Target: band gap of 5.12 eV (tolerance 0.20 eV). Candidates: 13 crystals that contain oxygen. Method: DSH, VASP 6.6.1, one candidate per run. Structure relaxation was carried out with HSE06 prior to the calculations reported here. The candidates and their known mean atomic mass:

| candidate | structure | mean atomic mass (u) |
|---|---|---|
| Hf2SiSnO8 | Immm | 52.6 |
| La2ScAlO6 | R-3 | 44.6 |
| SiPbO4 | F-43m | 49.9 |
| LaAlO3 | R-3c | 42.8 |
| LaAlAu2O4 | C2/m | 78.0 |
| LaAlO3 | cubic perovskite | 42.8 |
| Ca2SiO4 | I4/mmm | 24.6 |
| In2O3 | R-3c | 55.5 |
| BiFeO3 | R3c | 62.6 |
| SiSnPb2O8 | Immm | 57.4 |
| LiNb2AgO6 | R3 | 39.7 |
| Ba2ZrO4 | I4/mmm | 61.4 |
| Sr2TiO4 | I4/mmm | 41.0 |

In earlier results for crystals that contain oxygen, mean atomic mass and band gap mostly move in opposite directions: a higher mean atomic mass means a smaller band gap. This informs which candidate is tried. First calculated: SiPbO4, with a band gap of 5.94 eV. The value is too high. SiSnPb2O8, whose mean atomic mass is higher at 57.4 u, is calculated next and gives 2.34 eV. Linear estimate from the last two results: mean atomic mass ≈ 51.6 u. Nearest remaining candidate: Hf2SiSnO8 (52.6 u), result 5.04 eV. Search complete: this crystal meets 5.12 eV.